I search 10 crystals of space group P3m1 that contain selenium for a minimum direct gap of 0.84 eV ± 0.01 eV, calculating one candidate after another with PBE in GPAW. The crystal structures were relaxed beforehand with rev-vdW-DF2.

The table shows the mean atomic mass, which is known for all candidates.

<table>
<tr><th>candidate</th><th>mean atomic mass (u)</th></tr>
<tr><td>WMo3Te5Se3</td><td>112.2</td></tr>
<tr><td>WMo3Te6Se2</td><td>116.3</td></tr>
<tr><td>Sn2SeS3</td><td>68.8</td></tr>
<tr><td>W2Mo2TeSe7</td><td>103.3</td></tr>
<tr><td>Mo2Te3Se</td><td>108.9</td></tr>
<tr><td>WMoTeSe3</td><td>107.4</td></tr>
<tr><td>W4Te7Se</td><td>142.3</td></tr>
<tr><td>W3MoTe3Se5</td><td>118.8</td></tr>
<tr><td>W2Mo2Te7Se</td><td>127.6</td></tr>
<tr><td>ScGe2SbSe5</td><td>78.5</td></tr>
</table>

Within crystals of space group P3m1 that contain selenium, earlier results link a higher mean atomic mass to a smaller minimum direct gap in most cases. I let this steer the search. Starting with WMoTeSe3, I obtain 0.86 eV. Too high. I pick Mo2Te3Se, with a higher mean atomic mass of 108.9 u, and get 0.84 eV. This crystal fits the requirement. Search complete.